Progress on finding a wanted ionisation energy among sheets that contain hafnium

Which of 8 sheets that contain hafnium has an ionisation energy of 6.27 eV, within 0.02 eV? We calculate the ionisation energy one candidate at a time with optB86b-vdW in VASP. These calculations start from structures that we relax beforehand with PBE+D3(BJ). Earlier calculations give the band gap for each candidate, as the table lists.

\begin{tabular}{lrr}
\hline
candidate & form & band gap (eV) \\
\hline
Hf2TiS6 & single layer & 0.5 \\
Zr2HfS6 & 2 layers & 1.0 \\
HfS3 & single layer & 1.0 \\
ZrHfS4 & single layer & 1.1 \\
HfSe2 & single layer & 0.9 \\
HfS2 & 3 layers & 1.1 \\
ZrHf2S6 & single layer & 1.1 \\
ZrHfSe2S2 & 2 layers & 0.4 \\
\hline
\end{tabular}

Among sheets that contain hafnium, a larger band gap mostly goes with a higher ionisation energy, according to earlier results. The search uses this to pick candidates.

The first candidate is Zr2HfS6, and its ionisation energy comes out at 6.48 eV.

The last value lies above the target, so the next candidate needs a smaller band gap. We choose HfSe2 (0.9 eV), which gives 6.48 eV.

To bring the value down, we take Hf2TiS6, a crystal with a smaller band gap of 0.5 eV. The result is 6.26 eV.

This crystal is the one the search looks for, so it ends here.